The aim is to find the pressure at which the mean nearest-neighbour distance of SrSnO3 (cubic perovskite) reaches 2.207 Å within 0.003 Å. Each run uses PET-OMat-S in UPET. Only the settings 0, 4, 8 and 16 GPa are available for calculation.

A first calculation at 0 GPa gives 2.226 Å.

The search has so far given a value that is too high. We used the fact that pressure usually brings the atoms closer together to choose the next setting. That setting is 4 GPa. The result is 2.207 Å. The deviation from 2.207 Å is within the tolerance. In total, the search took two runs.